We want the biaxial strain in the (001) plane at which CuSn5O6 (P4mm) has a density of 6.177 g/cm³, with a tolerance of 0.020 g/cm³. Each run is a rev-vdW-DF2 calculation in VASP. The available settings are -2.4, -1.2, 0, +1.2 and +2.4 %. Values between them cannot be run.

We start at 0 %. The result is 6.085 g/cm³. At this point the result is too low. It is known that stretching a crystal usually lowers its density. Applying this, the next setting is -1.2 %, and the run gives 6.164 g/cm³. The value is close enough to the target of 6.177 g/cm³, so no further run is needed.